The volume per atom of Na6AsPSe8 (P-4) depends on the biaxial strain in the (001) plane. We look for the biaxial strain in the (001) plane that gives 25.80 Å³, within 0.05 Å³. For this we run PBE calculations in VASP. The runs are limited to -1.5, -0.75, 0, +0.75 and +1.5 %.

The first run is at 0 %. It gives 25.46 Å³. So far the result is too low. Since stretching a crystal usually gives it more volume, we move to +1.5 %. The result is 25.90 Å³.

The results at 0 % and +1.5 % lie on either side of the target. A run at +0.75 %, between them, gives 25.66 Å³. Here the target of 25.80 Å³ lies between two neighbouring settings, +0.75 % and +1.5 %. Neither of their results is within the tolerance. Of the two, +1.5 % comes closest, at 25.90 Å³. Interpolating linearly, the target would be met at about +1.19 %.